The target is a density of 10.52 g/cm³ for Ni2AgSn (Heusler), with an accepted deviation of 0.01 g/cm³. The required strain along [111] under uniaxial stress is found from a series of LDA calculations in CP2K 2026.2. Runs are possible at the following settings only: -3, -1.5, 0, +1.5 and +3 %.

The initial setting is 0 %, for which the calculation gives 10.39 g/cm³. Because stretching a crystal usually lowers its density and the current value is too low, -1.5 % is chosen for the next run. It yields 10.45 g/cm³. From a linear estimate based on the last two results, the target is expected near -3.3 %. The closest setting that can be used is -3 %, where 10.52 g/cm³ is obtained. With this result inside the tolerance, the search is complete after three runs.